# ScTaPb2O6 (Pmm2): adjusting biaxial strain in the (001) plane to obtain a required density

The aim is to find the biaxial strain in the (001) plane at which ScTaPb2O6 (Pmm2) attains a density of 8.980 g/cm³ (tolerance 0.006 g/cm³). Calculations with PBEsol in ABINIT are used to answer this. Results can be obtained at -1, -0.5, 0, +0.5 and +1 %. Intermediate or additional settings are not available.

At 0 %, the initial calculation yields 9.059 g/cm³. At this stage the result is too high. It is known that stretching a crystal usually lowers its density. The search therefore moves to +0.5 %, where the value is 9.022 g/cm³.

A linear estimate from the last two results places the target near +1.07 %. At +1 %, the closest setting available, the value is 8.981 g/cm³. With this result inside the tolerance, the search stops.